**Finding the strain along [111] under uniaxial stress for a target transverse strain in ZnS (zinc blende)**

The task is to find the strain along [111] under uniaxial stress that gives ZnS (zinc blende) a transverse strain of 0.173 %. The result may differ from the target by 0.030 %. Each run uses PBE+D3 in SIESTA 5.4.2. The available settings are limited to -1.5, -0.75, +0.75 and +1.5 %.

We begin with a run at -1.5 %. This gives 0.285 %.

The current value is too high. From physics, a crystal that is stretched in one direction usually shrinks across it. The search therefore moves to -0.75 %. This run gives 0.156 %. The result lies within the tolerance. The search took two runs in total.